**Minimum direct gap of crystals that contain nitrogen: search for a target value**

Calculations with LDA in Elk determine the minimum direct gap of 8 crystals that contain nitrogen, one at a time, until one comes to 3.2 eV, within 0.1 eV. Structures used here come from an earlier relaxation with r2SCAN.

The table lists the known mean atomic mass of every candidate.

```
candidate  structure  mean atomic mass (u)
SrHfN2          R-3m                    74
AlBN2            R3m                    16
B2PN            P3m1                    17
ScIn3N4        P-43m                    56
CaHfN2          R-3m                    62
TaPbNO2       P4/mmm                    87
GaBN2           P3m1                    27
ScAlN2        P4/mmm                    25
```

Earlier data on crystals that contain nitrogen show that the minimum direct gap is mostly smaller where the mean atomic mass is higher. This holds for crystals that contain nitrogen and directs the search. A first calculation for TaPbNO2 yields 0.6 eV. With the value too low, the next candidate is GaBN2, with a lower mean atomic mass (27 u). It yields 3.4 eV. The target lies below this value, so ScIn3N4, at a higher mean atomic mass of 56 u, is calculated next: 1.1 eV. Closest result: GaBN2, with 3.4 eV. According to the results and the search rule, the wanted mean atomic mass lies between 27 u and 56 u. None of the untried candidates has a value there.